## Screening crystals that contain lanthanum by band gap

Which of 15 crystals that contain lanthanum has a band gap of 3.12 eV, within 0.10 eV? Candidates are calculated one at a time with PBE+D3(BJ) using the unnamed plane-wave code.

Each candidate has a known formation energy from previous calculations. The table shows these values.

| candidate | formation energy (eV/atom) |
|---|---|
| LaTe2 (Pa-3) | −1.0055 |
| LaVTe2Se2 (P-6m2) | −0.6937 |
| La2I3Cl3 (Amm2) | −2.2035 |
| LaY3I4O4 (I4mm) | −2.9472 |
| LaTe2 (Pmmn) | −1.4432 |
| LaYGeI2 (P2/m) | −1.4505 |
| Ba2LaNbO6 (C2/m) | −3.0948 |
| LaBiTe2O (P4/nmm) | −1.5640 |
| LaBiSe2O (P4/nmm) | −1.7635 |
| LaTbTe6 (Amm2) | −1.0397 |
| LaBiS2O (P4/nmm) | −1.8775 |
| LaVSe4 (P-6m2) | −0.7355 |
| LaBiI2O2 (P4mm) | −2.0630 |
| LaTe2 (P6_3/mmc) | −1.0346 |
| LaTe2 (P4/nmm) | −1.4429 |

Earlier results for crystals that contain lanthanum show a trend. Those with a higher formation energy mostly have a smaller band gap. This trend guides the choice of candidates. First, LaTe2 (Pmmn) is calculated. It gives 0.00 eV. The result is below the target. The next candidate should have a lower formation energy. That is Ba2LaNbO6, at −3.0948 eV/atom, which gives 3.17 eV. The search is complete after two runs. This crystal meets the target.